Using LDA in VASP, candidates from 11 crystals that contain tantalum are calculated one after the other until one has a maximum zone-centre phonon frequency without LO shift within 20 cm⁻¹ of 241 cm⁻¹.

Volumes per atom for each candidate, from earlier calculations:

| candidate | structure | volume per atom (Å³) |
|---|---|---|
| ScTaSi2O8 | I-4m2 | 10.17 |
| TaSN | P2_1/c | 13.07 |
| TaNb2CN2 | Immm | 10.54 |
| ScTaPb2O6 | P4/mmm | 13.01 |
| Ta2NbN3 | R32 | 10.50 |
| Ca2TaAlO6 | P4/mmm | 11.27 |
| TaC | rock salt | 10.83 |
| TaGe | zinc blende | 23.59 |
| TaAlO4 | Cmmm | 10.14 |
| TaV2W3 | Cmmm | 14.81 |
| Ta2Si | I4/mcm | 15.60 |

Guiding the choice: in earlier results for crystals that contain tantalum, those with a larger volume per atom mostly had a lower maximum zone-centre phonon frequency without LO shift.

First candidate: TaAlO4, with a maximum zone-centre phonon frequency without LO shift of 859 cm⁻¹. With the value too high, TaGe comes next for its larger volume per atom of 23.59 Å³, and it gives 249 cm⁻¹. That matches the target within tolerance, and the search ends with this crystal.